### Finding a crystal with a given shear modulus among crystals with the rock-salt structure

The search covers 11 crystals with the rock-salt structure. The goal is a shear modulus within 1 GPa of 16 GPa, computed with SevenNet-0 in SevenNet 0.13.0 for one candidate after another. From earlier calculations, the candidates have the following mean nearest-neighbour distances:

| candidate | mean nearest-neighbour distance (Å) |
|---|---|
| GeS | 2.724 |
| ScSb | 2.957 |
| SnS | 2.925 |
| YAs | 2.922 |
| ZrAs | 2.740 |
| PbS | 3.005 |
| GeTe | 3.004 |
| KCl | 3.186 |
| YP | 2.840 |
| BaSe | 3.327 |
| PbSe | 3.111 |

In earlier results on crystals with the rock-salt structure, the shear modulus was mostly lower for those with a larger mean nearest-neighbour distance. This trend guides the choice.

The first calculation, for ZrAs, gives a shear modulus of 44 GPa. This is too high, so the next candidate has a larger mean nearest-neighbour distance: PbSe, at 3.111 Å. It gives 19 GPa. By a linear estimate, the target corresponds to a mean nearest-neighbour distance of about 3.156 Å. The next candidate is KCl, nearest at 3.186 Å, which gives 7 GPa. No untried candidate has a mean nearest-neighbour distance between 3.111 Å and 3.186 Å, which is where the results and the search rule place the wanted crystal. The search therefore stops here. Of all results, the one for PbSe came closest, with 19 GPa.